## Determination of the biaxial strain in the (001) plane at which TiTaAl6 (Cmmm) attains a target mean nearest-neighbour distance

The aim was to find the biaxial strain in the (001) plane for which the mean nearest-neighbour distance of TiTaAl6 (Cmmm) equals 2.6624 Å to within 0.0050 Å. To this end, PBEsol calculations were run with VASP 6.6.1. For this search, computations are limited to the settings -3, -2, -1 and 0 %.

The starting point was 0 %, for which 2.6957 Å was found. A value that is too high has been obtained up to this point. Since stretching a crystal usually moves its atoms apart, the setting -1 % is selected next, and the result is 2.6735 Å.

The last step went in the right direction but not far enough. The next run was therefore made further on, at -2 %, and gave 2.6465 Å. The search is ended without a suitable setting. For the neighbouring settings -2 % and -1 %, results on either side of 2.6624 Å were obtained, and neither lies within the tolerance. The nearest result, 2.6735 Å, was given by -1 %. Linear interpolation between the two places the target at about -1.4 %.